**Finding the pressure at which NbS (NiAs type) attains a chosen lattice parameter a**

At what pressure does NbS (NiAs type) reach a lattice parameter a of 3.2533 Å, within 0.0020 Å? I addressed this with a series of HSE06 calculations in the unnamed code. Calculations can be carried out only at the following settings: 0, 2.5, 5 and 7.5 GPa.

The first run, at 5 GPa, gave 3.2395 Å.

Given that pressure usually shortens the lattice parameters, and that the value so far was too low, the appropriate next setting was 0 GPa. At this setting I found 3.2700 Å.

A linear estimate from the last two runs places the target near 2.7 GPa. I therefore ran at 2.5 GPa, the closest setting available, and obtained 3.2543 Å.

With this value inside the tolerance, I stopped the search after three runs in total.

For reference, I give every run in the following table, in the order in which it was performed.

\begin{tabular}{lr}
\hline
pressure (GPa) & a (Å) \\
\hline
5 & 3.2395 \\
0 & 3.2700 \\
2.5 & 3.2543 \\
\hline
\end{tabular}